Search among point defects in crystals that contain hafnium for a specified maximum gap near the Fermi level

The aim is to identify which of 13 point defects in crystals that contain hafnium has a maximum gap near the Fermi level of 0.94 eV, within 0.02 eV. The maximum gap near the Fermi level is calculated for one candidate at a time with r2SCAN+D3(BJ) in VASP.

Values of distance to the site's neighbours from earlier calculations are given for all candidates in the following table.

| candidate | crystal structure | defect | mean distance to neighbours (Å) |
|---|---|---|---|
| ZrHfSe2S2 | P-3m1 | Cl-doped, cell of 24 atoms | 2.649 |
| ZrHfS4 | P2/m | Sb-doped, cell of 24 atoms | 2.586 |
| HfSeS | P3m1 | P-doped, cell of 27 atoms | 2.533 |
| Hf2TiS6 | P-3m1 | 12.5% In | 2.591 |
| ZrHf2Se2S4 | C2/m | 25% As | 2.668 |
| HfSnSe3S | P3m1 | Br-doped, cell of 24 atoms | 2.883 |
| HfSnSeS3 | P3m1 | Cl-doped, cell of 24 atoms | 2.655 |
| HfSnSe4 | P-3m1 | Br-doped, cell of 24 atoms | 2.893 |
| HfSn4Se10 | P-3m1 | 8.33% Bi | 2.839 |
| HfSe2 | CdI2 type | 25% In | 2.741 |
| HfS3 | P2_1/m | Bi-doped, cell of 32 atoms | 2.918 |
| Hf2SeS3 | P3m1 | Lu-doped, cell of 24 atoms | 2.630 |
| ZrHf3Se8 | P2/m | As-doped, cell of 24 atoms | 2.642 |

Earlier results for point defects in crystals that contain hafnium show that those with a larger distance to the site's neighbours mostly have a smaller maximum gap near the Fermi level. This is used to guide the choice of candidates. The search begins with Br-doped HfSnSe4, giving 0.59 eV. Being below the target, the result points to a smaller distance to the site's neighbours. For HfSe2 with 25% In (distance to the site's neighbours 2.741 Å), the calculation gave 0.52 eV. The result for HfSe2 with 25% In moved away from the target, contrary to the rule of thumb, so the distance to the site's neighbours is evidently not the only factor. The search continues. As the last result is too low, P-doped HfSeS, with a smaller distance to the site's neighbours (2.533 Å), was calculated next and gave 0.94 eV. The target of 0.94 eV is thereby met within the tolerance, and this crystal is identified as the one sought.